At which strain along [001] under uniaxial stress does the mean nearest-neighbour distance of TiSi (Cmmm) reach 2.606 Å, within 0.002 Å? I answer this with PBEsol calculations in VASP. Calculations can be run at -3.6, -2.4, -1.2 and 0 %, but not at values in between or beyond these.

The first run, at 0 %, gives 2.616 Å. So far the result has been too high. Stretching a crystal usually moves its atoms apart, which is why I chose -1.2 % for the next run. The result was 2.606 Å. The run at -1.2 % meets the target of 2.606 Å with 2.606 Å, after two runs in total.